### Finding the biaxial strain in the (010) plane that gives KTaCu2Se4 (Ama2) a target minimum direct gap

This workflow looks for the biaxial strain in the (010) plane that brings the minimum direct gap of KTaCu2Se4 (Ama2) to 1.709 eV, with a tolerance of 0.010 eV. The calculations use WC in SIESTA. The calculations start from structures that were relaxed earlier with r2SCAN. Only the settings -2, -1, 0, +1 and +2 % can be computed.

At 0 %, the first calculation gives 1.730 eV. The value so far is too high, but one run gives no direction. A second run at +1 % gives 1.780 eV. That step was in the wrong direction, so the next run is placed on the opposite side, at −2 %. It gives 1.614 eV. The target falls between the results for −2 % and 0 %, so a setting between them is chosen next: −1 %, which gives 1.673 eV. Since −1 % and 0 % are neighbours among the available settings and their results bracket 1.709 eV without either being within the tolerance, no setting satisfies the search. The best available is 0 %, at 1.730 eV. Linear interpolation gives about −0.4 % for the target.